Finding the biaxial strain in the (0001) plane that gives Ta2NbWTe3Se2S3 (P3m1) a chosen volume per atom

Calculations with rVV10 in the unnamed plane-wave code are used to find at which biaxial strain in the (0001) plane the volume per atom of Ta2NbWTe3Se2S3 (P3m1) equals 22.726 Å³, within 0.070 Å³. Calculations are available only at -3, -2, -1 and 0 %.

The calculation at 0 %, the first in the series, gives 23.285 Å³.

So far the value is too high. It is known that stretching a crystal usually gives it more volume, and this points to -1 % as the next setting. The calculation there gives 22.909 Å³.

The value came closer but not close enough, so the search continues further, at -2 %. It gives 22.539 Å³.

Since -2 % and -1 % are neighbouring settings whose results bracket the target of 22.726 Å³, and neither is within the tolerance, no setting fits. The best available is -1 %, giving 22.909 Å³. Joining the two results by a straight line suggests about -1.5 %.